The question is which of 9 crystals that contain nitrogen has a band gap of 2.29 eV, within 0.10 eV. The band gap is calculated for one candidate at a time with TASK in GPAW 26.7.0. Structures used here come from an earlier relaxation with r2SCAN. Each candidate's mean atomic mass, known beforehand, appears in the table below.

| candidate | structure | mean atomic mass (u) |
|---|---|---|
| Ca2SiGeN4 | I-4 | 29.6 |
| Cu3N | ReO3 type | 51.2 |
| Mg2SiGeN4 | I-4 | 25.7 |
| Sr2SiGeN4 | I-4 | 41.5 |
| Al6AsN5 | P31m | 25.6 |
| Cd2SiGeN4 | I-4 | 47.7 |
| Sr2ZnN2 | I4/mmm | 53.7 |
| Ba2SiGeN4 | I-4 | 53.9 |
| Y2AlN3 | Immm | 41.1 |

For crystals that contain nitrogen, earlier results point to a link: a higher mean atomic mass usually comes with a smaller band gap. The search uses this as a guide.

For Ca2SiGeN4, the first candidate, the band gap comes out as 5.28 eV. Too high. Next comes Cd2SiGeN4, whose mean atomic mass is higher, at 47.7 u, and its result is 2.24 eV. This crystal is the one the search was looking for, found after two runs.